The question is at which strain along [010] under uniaxial stress the transverse strain of HfTi7Si8 (Pmmm) reaches 0.61 %, within 0.06 %. Calculations with PBEsol in VASP answer it. No runs can be made at settings other than -1.6, -0.8, +0.8 and +1.6 %.

The first run is made at +0.8 %. It gives −0.32 %. The last result was too low. It follows from physics that a crystal that is stretched in one direction usually shrinks across it. The search accordingly proceeds to −0.8 %. The run gives 0.32 %. A linear estimate from the last two runs gives about −1.52 %. The closest setting available is −1.6 %. The run there gives 0.65 %. This lies within the tolerance. The search ends after three runs.